# Crystals of the CsCl type: selection by density

The aim was to find which of 10 crystals of the CsCl type had a density of 7.8 g/cm³, within 0.2 g/cm³. The density was calculated with PBE in VASP for one candidate at a time. Values of the mean atomic mass, already known for every candidate, are given in the table below.

\begin{tabular}{lr}
\hline
candidate & mean atomic mass (u) \\
\hline
TaBr & 130.4 \\
TlGe & 138.5 \\
CaF & 29.5 \\
ScBr & 62.4 \\
NbTe & 110.3 \\
KBr & 59.5 \\
BeAs & 42.0 \\
TiSe & 63.4 \\
KI & 83.0 \\
CuTe & 95.6 \\
\hline
\end{tabular}

The choice of candidates was guided by earlier results for crystals of the CsCl type, in which the density was mostly higher where the mean atomic mass was higher. TaBr was calculated first, and its density was found to be 11.8 g/cm³. Being too high, the result led to the choice of KI, a crystal with a lower mean atomic mass of 83.0 u, which yielded 3.4 g/cm³. A linear estimate based on the last two results gave a mean atomic mass of about 107.8 u. The candidate NbTe, with 110.3 u, was closest and resulted in 9.1 g/cm³. A straight line through the last two results put the target at a mean atomic mass of about 104.1 u. Of the candidates left, CuTe came nearest, at 95.6 u, and it gave 7.8 g/cm³. With this result the search was complete, as the crystal met the target.